### The lattice parameter c of Sr3ZrHfTiO9 (Amm2) as a function of pressure

For Sr3ZrHfTiO9 (Amm2), we seek the pressure at which the lattice parameter c equals 17.2377 Å within 0.0200 Å, using r2SCAN calculations in VASP 6.6.1. For reference, the available settings are 0, 3, 6 and 12 GPa, and no others.

We begin at 6 GPa, which gives 17.0623 Å. A value that is too low calls for a change of setting, and pressure usually shortens the lattice parameters. The next choice is 3 GPa, with a result of 17.1524 Å. From the last two runs, a linear estimate gives roughly 0.2 GPa. The next run is at 0 GPa, the nearest available setting, with a result of 17.2480 Å. This falls within the tolerance, so the search is complete.